### Tuning the volume per atom of PdPt (R-3m) by biaxial strain in the (0001) plane

Task: find the biaxial strain in the (0001) plane at which PdPt (R-3m) has a volume per atom of 14.524 Å³ (tolerance 0.010 Å³). Calculations are run with EAM in LAMMPS. No settings other than -3, -2, -1 and 0 % can be run.

A first run at −3 % gives 14.442 Å³. Result so far: too low. It is known that stretching a crystal usually gives it more volume. Accordingly, −1 % was run next and gave 14.612 Å³. The last two runs, joined by a straight line, put the target near −2.0 %. At −2 %, the nearest available setting, 14.517 Å³ is obtained. This meets the target of 14.524 Å³ within the tolerance. No further runs were made.